# The band gap of crystals that contain oxygen compared with a target value

The task is to find, among 10 crystals that contain oxygen, one with a band gap of 1.671 eV, to within 0.200 eV. Each candidate is calculated separately with PBE+D3(BJ) in CP2K. The crystal structures were relaxed beforehand with PBE, a different method from the one used for the values here. The mean atomic mass of each candidate is already known and is listed in the table below.

```
candidate   structure  mean atomic mass (u)
Ga2CO            P3m1                 41.86
MgZnO2             Pm                 30.42
In2CdO4        spinel                 58.01
ZnCdO2             Pm                 52.45
Si2N2O         Cmc2_1                 20.04
SiO2           P3_221                 20.03
AlGaIn2O6          Cm                 42.23
Rb2La2Sb2O       Imm2                101.18
MgCdSn2O6          R3                 47.01
KBrO3             R3m                 33.40
```

For crystals that contain oxygen, previous results suggest a simple guide: where the mean atomic mass is higher, the band gap is mostly smaller. The candidates are picked with this in mind.

The search starts with SiO2, which gives 6.751 eV. That is too high, so the next candidate has a higher mean atomic mass: In2CdO4, with 58.01 u. It gives 0.907 eV. Joining the last two results by a straight line, the target falls at a mean atomic mass of roughly 53.04 u. Among those left, ZnCdO2 with 52.45 u is nearest, and its result is 0.000 eV. Contrary to the rule of thumb, ZnCdO2 takes the value further from the target. Clearly the mean atomic mass is not the only factor, and we go on. Since the result lies below the target, we turn to a crystal with a lower mean atomic mass. This is KBrO3, at 33.40 u, and it gives 3.839 eV. A linear estimate through the last two results gives a mean atomic mass of about 44.16 u. Next is AlGaIn2O6, with 42.23 u, the closest among the remaining candidates. The result is 1.577 eV. This crystal is the one that was looked for, so the search ends here.